I am searching for the biaxial strain in the (001) plane that brings the mean nearest-neighbour distance of TaNi3Si3Ge (Pm) to 2.3801 Å, within 0.0008 Å. Each run is a PET-OMat-S calculation in UPET 0.3.1. I can only run the calculations at -0.75, 0, +0.75 and +1.5 %.

First setting tried: 0 %. Result: 2.3741 Å. Result is too low. From physics, stretching a crystal usually moves its atoms apart. Next I ran +1.5 %, and it gave 2.3845 Å. Drawing a straight line through the last two points puts the target near +0.87 %. At +0.75 %, the nearest available, the result is 2.3800 Å. Close enough to 2.3801 Å. Search done.

All runs from this entry, in the order I carried them out, are in the table below.

| strain (%) | mean nearest-neighbour distance (Å) |
|---|---|
| 0 | 2.3741 |
| 1.5 | 2.3845 |
| 0.75 | 2.3800 |